**Identifying a crystal with the required band gap from among crystals that contain germanium**

This memo sets out a search among 14 crystals that contain germanium for a band gap of 4.2 eV within 0.2 eV, calculating one candidate at a time with HSE06@PBE in GPAW 26.7.0. Structural relaxation was carried out separately, with PBEsol, prior to these calculations. Each candidate's mean atomic mass is known in advance, as shown here.

| candidate | structure | mean atomic mass (u) |
|---|---|---|
| Si7Ge3 | Imm2 | 41.4 |
| SiGeO4 | Imm2 | 27.5 |
| Hf2SiGeO8 | Cmmm | 48.8 |
| Si5GeC6 | Cm | 23.8 |
| ZrGeO4 | I-4m2 | 38.0 |
| Mg4Si3GeN8 | P1 | 22.9 |
| Si2Ge | P3m1 | 42.9 |
| Y3Ge6N11 | P4bm | 42.8 |
| GeSn3O8 | Pmmm | 46.4 |
| HfSi2GeSn2N8 | Cm | 46.9 |
| Si3Ge2Sn | Imm2 | 58.0 |
| Hf3Ge3N8 | R3 | 61.8 |
| GeSnSeS | Pmc2_1 | 75.6 |
| GeC2O6 | C222 | 21.4 |

For crystals that contain germanium, previous results indicate that the band gap is mostly smaller where the mean atomic mass is higher. The choice of the next candidate follows this trend.

1. We began with Si2Ge, which gives 1.1 eV.
2. The value falls short of the target. We therefore moved to GeC2O6, whose mean atomic mass is lower at 21.4 u, and obtained 6.4 eV.
3. The last two results, joined by a straight line, point to a mean atomic mass of about 30.3 u. SiGeO4, with 27.5 u, is the closest remaining candidate and gives 6.1 eV.
4. The value exceeds the target. We therefore moved to Y3Ge6N11, whose mean atomic mass is higher at 42.8 u, and obtained 4.1 eV.

The target is met by Y3Ge6N11, at 4.1 eV. The search took four runs.